At which share of O replaced by S does the density of Li2O (antifluorite) come to 2.069 g/cm³, within 0.020 g/cm³? Calculations with PET-MAD-S 1.6 in UPET are used to answer this. Calculations are available only at the following settings: 0, 25, 50, 75 and 100 %.

The first setting tried is 100 %, and the value there is 1.657 g/cm³. The search proceeds to 50 % and obtains 1.834 g/cm³. This follows from the first run, made at the edge of the range, having returned too low a value, which left only one side to explore. Continuing in the same direction, the next run is made at 0 %, and gives 2.076 g/cm³. The result agrees with the target of 2.069 g/cm³ within the tolerance, so the search stops here.

Below, the runs set out above are listed in full, in the order in which they were made.

| share replaced (%) | density (g/cm³) |
|---|---|
| 100 | 1.657 |
| 50 | 1.834 |
| 0 | 2.076 |